### Dependence of the electron affinity of Sc2GeTe3Se (Imm2) on thickness of a film with (100) faces

The aim is to find the thickness of a film with (100) faces at which the electron affinity of Sc2GeTe3Se (Imm2) reaches 4.339 eV, within 0.003 eV. This is determined by calculations with PBEsol in VASP 6.6.1. The admissible settings for a run are limited to 5.7, 8.6, 11.4 and 14.3 Å.

The initial run is made at 8.6 Å and gives 4.236 eV. With the value too low and the trend unknown, the next run is placed at 11.4 Å, giving 4.333 eV. The direction was correct, though the step was too small. At 14.3 Å, further along, the result is 4.340 eV. This result lies within the tolerance, and the search ended.